At what thickness of a hydrogen-capped film with (0001) faces does the ionisation energy of Si (P6_3/mmc) reach 4.810 eV, to within 0.010 eV? This question is addressed here by calculations with HSE06@PBE in GPAW. The geometries were not optimised in this step, having previously been relaxed with PBEsol. The set of settings at which calculations were possible is limited to 6.3, 9.5, 12.6 and 15.8 Å.

Calculated at 12.6 Å, the value is 4.863 eV.

As the value is too high and the direction of change is not yet known, a further calculation is performed at 15.8 Å. It gives 4.814 eV. The result is therefore within the tolerance, and the search concludes.